### Setting the minimum direct gap of Ga8Te2Se5S (P3m1) by adjusting the strain along [11-20] under uniaxial stress

This page records a search for the strain along [11-20] under uniaxial stress at which the minimum direct gap of Ga8Te2Se5S (P3m1) comes to 0.767 eV, with a tolerance of 0.009 eV. All runs use GLLB-SC in GPAW. Structures were not relaxed in these runs but taken from a prior relaxation with PBE+D3(BJ). Any answer must be taken from the settings that can actually be run, which are -1.5, -1, -0.5 and 0 %.

Starting at 0 %, the result is 0.793 eV. The first run used the setting at one end of the range, and its value came out too high. That leaves only the settings on one side, so -1 % is tried next. It gives 0.698 eV. From a straight line through the last two runs, the target should lie near -0.27 %. A run at -0.5 %, the nearest setting on offer, gives 0.746 eV. None of the available settings is within the tolerance. The target, 0.767 eV, falls between the results for -0.5 % and 0 %, and these two are neighbours. Of the two, -0.5 % is closer, with 0.746 eV. Drawing a straight line between the two results gives about -0.28 % for the target.